At what share of S replaced by Se does AlInS3 (R32) get a transverse speed of sound of 2.315 km/s, within 0.020 km/s? Calculations with PET-MAD-S 1.6 in UPET answer that. As for the grid, it covers 0, 16.7, 50, 83.3 and 100 % and nothing in between, since no other settings could be run.

I began at 83.3 % and got 2.361 km/s.

To see which way to go from a value that is too high, a second run at 100 % is needed. It gives 2.248 km/s. In the end no available setting works. The target, 2.315 km/s, lies between the results of the neighbouring settings 83.3 % and 100 %, and both fall outside the tolerance. 83.3 % is closest, at 2.361 km/s, and a straight-line estimate between the two puts the target near 90 %.